Using EAM in LAMMPS 22 Jul 2025, we searched for the pressure at which Nb (bcc) has a lattice parameter a of 3.2939 Å, within 0.0020 Å. Only 0, 2, 4, 6 and 8 GPa are available as settings for the runs.

Starting at 0 GPa, we obtain 3.3079 Å. The current result is too high. Because pressure usually shortens the lattice parameters, the search moved to 2 GPa, which gave 3.2945 Å. The search stops here, since the result matches 3.2939 Å within the tolerance.